# Adjustment of the minimum direct gap of HfSi2GeO8 (P3m1) through the pressure

Runs at different values of the pressure were performed with PBE in GPAW in order to bring the minimum direct gap of HfSi2GeO8 (P3m1) to 4.06 eV, within 0.02 eV. Runs can be carried out at 0, 1.5, 3 and 4.5 GPa and at no other settings.

The search is started at 0 GPa, which yields 3.72 eV. A value that was too low was obtained at the extreme setting used first, so that only one side of the range was left to be searched. The calculation with 1.5 GPa gave 3.84 eV. A linear estimate from the last two runs places the target at about 4.3 GPa. The calculation is therefore performed at 4.5 GPa, the closest available setting, and yields 4.06 eV. This is within the tolerance of the target, 4.06 eV, and the search was ended after three runs.